Sought: the thickness of a film with (11-20) faces at which MgTe (wurtzite) has an electron affinity of 3.12 eV, within 0.01 eV. Calculated with PBEsol in GPAW. The available settings are limited to 6.8, 11.4, 16 and 20.5 Å.

The search starts at 16 Å, with a result of 3.33 eV. Too high, with no direction known from one run. A second run at 20.5 Å yields 3.37 eV. The change was in the wrong direction. A run at 6.8 Å yields 3.13 eV. This meets the target within the tolerance. The search ends after three runs.